Which of 13 crystals that contain calcium has a formation energy of −1.006 eV/atom, within 0.100 eV/atom? Calculations with PBEsol in VASP 6.6.1 answer this, one candidate at a time.

Earlier calculations provide the mean nearest-neighbour distance for every candidate, as collected below.

```
candidate     structure  mean nearest-neighbour distance (Å)
SrCa2PN          P4/mmm                                 2.57
Sr3Ca3Hg4          Amm2                                 3.26
CaFePbBiO6        F-43m                                 2.09
Ca2MgZnPd          Imm2                                 2.82
CaTi3Pb2O9         P4mm                                 2.00
BaCaCl2F2           R3m                                 2.58
CaTi2PbO6           R3m                                 1.99
BaCaHf2O6          Pmm2                                 2.15
Sr3Ca3Au2Hg2       Amm2                                 3.17
SrCaW2O8            I-4                                 1.91
Ca2TiSnO6          P4mm                                 2.03
CaZn2Pb2         P4/nmm                                 2.87
Ca3FeCu2O6       P4/mmm                                 2.04
```

Among crystals that contain calcium, a larger mean nearest-neighbour distance has mostly gone together with a higher formation energy in earlier results. The search makes use of this tendency.

For the first candidate, Ca3FeCu2O6, the formation energy is found to be −1.944 eV/atom.

The value is below the target, and the next candidate is therefore SrCa2PN, whose mean nearest-neighbour distance of 2.57 Å is larger. Its result is −1.004 eV/atom.

That agrees with −1.006 eV/atom within the tolerance, so this crystal is the one we were looking for.